For Al3Ga5Sb4As4 (Cm), runs with LDA in VASP 6.6.1 search for the strain along [100] under uniaxial stress that brings the volume per atom to 25.27 Å³, within 0.02 Å³. At settings other than -1, 0, +1 and +2 %, no runs can be done.

A first calculation at 0 % returns 25.13 Å³. Next is +2 %, chosen because stretching a crystal usually gives it more volume and the value so far is too low. It gives 25.41 Å³. A straight line through the last two runs reaches the target at about +1.0 %. The nearest available setting, +1 %, gives 25.27 Å³. The target of 25.27 Å³ is met within the tolerance, and the search is complete after three runs.

Each run named in the text is listed here, earliest first.

| strain (%) | volume per atom (Å³) |
|---|---|
| 0 | 25.13 |
| 2 | 25.41 |
| 1 | 25.27 |